# Finding the pressure that gives ZrHfPb2O6 (R3m) a chosen volume per atom

The pressure is varied until the volume per atom of ZrHfPb2O6 (R3m), calculated with SevenNet-0 in SevenNet 0.13.0, lies within 0.030 Å³ of 14.601 Å³. Calculations are available only at 0, 1.5, 3 and 6 GPa.

At 0 GPa, the first run gives 14.956 Å³. The value so far is too high. Since pressure lowers the volume per atom, the next setting is 3 GPa, which gives 14.610 Å³. The result is within the tolerance, and no further run is needed.